I look for the share of In replaced by Ti that gives AlIn2Sb3 (Cm) a lattice parameter b of 4.4822 Å, within 0.0020 Å. Method: PBEsol, run in VASP 6.6.1. I have no settings other than 0, 8.33, 12.5 and 25 % to work with.

First run, at 12.5 %: 4.4988 Å. Too high, direction unknown. I try 8.33 % and get 4.5038 Å. From a straight line through the last two runs: about 26.3 %. Next run at 25 %, the closest I can use. Result: 4.4832 Å. This result is within the tolerance, so no further runs are needed.